# Locating the pressure at which Al3Ga3Cu2 (P-4m2) attains a prescribed lattice parameter a

We ask what pressure brings the lattice parameter a of Al3Ga3Cu2 (P-4m2) to 3.833 Å, allowing a deviation of 0.009 Å. The answer is sought through calculations with PBEsol in GPAW 26.7.0. At our disposal are runs at the settings 0, 5, 10 and 20 GPa and at no others, and it is within this set that the answer has to be found.

The search opens with a run at 10 GPa, which gives 3.789 Å.

It is known that pressure usually shortens the lattice parameters. With the current value too low, this fixes the side on which the search must continue, and the run with 0 GPa returned 3.890 Å.

The last two runs, joined by a straight line, suggest that the target is reached at about 5.6 GPa. We therefore take 5 GPa, the nearest setting, and obtain 3.835 Å.

That is close enough to 3.833 Å, so no further run is needed.